Aim: find which of 12 crystals of space group P-6m2 reaches a transverse speed of sound of 3.719 km/s, give or take 0.100 km/s. Method PET-MAD-S 1.6, program UPET, one crystal at a time. The mean nearest-neighbour distance of every candidate is known from earlier calculations. I list them here.

| candidate | mean nearest-neighbour distance (Å) |
|---|---|
| Li2Ag3Au3 | 2.819 |
| KSr2AsI2 | 3.309 |
| YZrHf2 | 3.183 |
| MgCdSe2 | 2.634 |
| AlRuWC | 2.241 |
| Ta2MoN3 | 2.200 |
| Ag2SnBi | 3.002 |
| RbSr2AsI2 | 3.355 |
| TaNbN2 | 2.204 |
| TiNb2MoN4 | 2.163 |
| La2TiMoN4 | 2.274 |
| NaSr2AsI2 | 3.186 |

Among crystals of space group P-6m2, a larger mean nearest-neighbour distance has mostly gone with a lower transverse speed of sound in earlier results, so I let the mean nearest-neighbour distance guide my choice.

I start with TiNb2MoN4: 5.092 km/s.

Too high. I switch to a larger mean nearest-neighbour distance, choosing MgCdSe2 at 2.634 Å: 1.789 km/s.

A straight line through the last two results puts the target at a mean nearest-neighbour distance of about 2.359 Å. Of the candidates left, La2TiMoN4 is nearest (2.274 Å), and it gives 3.734 km/s.

It matches 3.719 km/s within the tolerance, so this is the crystal I wanted.